The search covers 11 sheets that contain selenium. The goal is a minimum direct gap of 1.81 eV within 0.05 eV, calculated for each candidate in turn with PBE+D3(BJ) in VASP. The following table shows, for each candidate, the mean nearest-neighbour distance that earlier calculations report.

| candidate | form | mean nearest-neighbour distance (Å) |
|---|---|---|
| WSe2 | parallel, Se over Se | 2.54 |
| HgSnSe2 | single layer | 2.63 |
| W4Se3S5 | single layer | 2.44 |
| InSe | turned 180°, Se over In | 2.66 |
| TiSnSe4 | single layer | 2.60 |
| SnSe2 | parallel, Se over a deeper Se | 2.73 |
| Ga6Te3Se2S | single layer | 2.50 |
| Ga2In2TeSe3 | single layer | 2.55 |
| MoSe2 | parallel, Se over Mo | 2.53 |
| MoSeS | parallel, Se over a hollow | 2.45 |
| Sb4SeS5 | 3 layers | 2.70 |

Past results for sheets that contain selenium guide the search. In these crystals a larger mean nearest-neighbour distance mostly means a smaller minimum direct gap.

You start with HgSnSe2, which gives 1.39 eV. To raise the value, you take Ga2In2TeSe3, with a smaller mean nearest-neighbour distance (2.55 Å), and obtain 1.12 eV. The result for Ga2In2TeSe3 moves away from the target, against the rule of thumb, so the mean nearest-neighbour distance is not all that counts. The search continues. Since the value falls short of the target, MoSeS comes next, with a smaller mean nearest-neighbour distance of 2.45 Å. It gives 1.14 eV. The result lies below the target. You move to a smaller mean nearest-neighbour distance and pick W4Se3S5 (2.44 Å), which yields 1.80 eV. The value is close enough to 1.81 eV, so this crystal is the answer.